### The biaxial strain in the (100) plane at which TiTaN (P4/nmm) reaches a chosen strain normal to the plane

For TiTaN (P4/nmm), the aim was to find the biaxial strain in the (100) plane at which the strain normal to the plane reaches 0.80 %, to within 0.10 %. The calculations were made with PBE in VASP. Only the settings -1, -0.5, +0.5 and +1 % can be run, and no values in between.

The calculation at +0.5 %, the first of the series, gave -0.46 %. It is known that a crystal that is stretched in a plane usually gets thinner across it. As the value was too low, the next run used -1 %, and the result was 1.00 %.

The results at -1 % and +0.5 % bracket the target. The next run, at -0.5 % between them, gave 0.46 %. The target of 0.80 % falls between the results for the neighbouring settings -1 % and -0.5 %. Since neither result is within the tolerance, no setting qualifies. The best available is -1 %, with 1.00 %, and a linear estimate between the two results gives about -0.81 %.

I have collected all of these runs in the following table, in chronological order.

| strain (%) | normal strain (%) |
|---|---|
| 0.5 | -0.46 |
| -1 | 1.00 |
| -0.5 | 0.46 |